### Search among crystals of space group Cm for a target formation energy

Which of 9 crystals of space group Cm has a formation energy of −0.49 eV/atom, within 0.05 eV/atom? The formation energy is calculated with PBEsol in Quantum ESPRESSO, one candidate at a time.

For each candidate, previous calculations provide the volume per atom, as shown below.

| candidate | volume per atom (Å³) |
|---|---|
| NbWSi3Ge | 14.2 |
| Al5BP6 | 18.7 |
| Cu4SiSnTe6 | 26.9 |
| Au3Sn2Sb2 | 23.2 |
| Zr2HfNb2N5 | 11.2 |
| Sc2AlIn3N6 | 14.1 |
| TaNb2N3 | 10.6 |
| Ge6Te2Se3S | 23.0 |
| ScAlGaN3 | 12.0 |

Within crystals of space group Cm, earlier data show that crystals with a larger volume per atom mostly also have a higher formation energy. This is used to direct the search. First, Sc2AlIn3N6 is calculated, giving −0.80 eV/atom. As the value is below the target, Al5BP6 is tried next, having a larger volume per atom (18.7 Å³). It yields −0.46 eV/atom. The crystal therefore meets the requirement, and the search stops after two runs.